I sought the strain along [100] under uniaxial stress at which the mean nearest-neighbour distance of Ge2SnPb (P-4m2) comes to 2.722 Å with a tolerance of 0.001 Å, running PBE calculations in VASP at several settings. Calculations are available only at the following settings: -0.75, 0, +0.75 and +1.5 %.

At 0 %, the starting point, the result is 2.726 Å. The value so far is too high. Since stretching a crystal usually moves its atoms apart, I move to -0.75 %, which gives 2.722 Å. This meets the target of 2.722 Å within the tolerance, which concludes the search.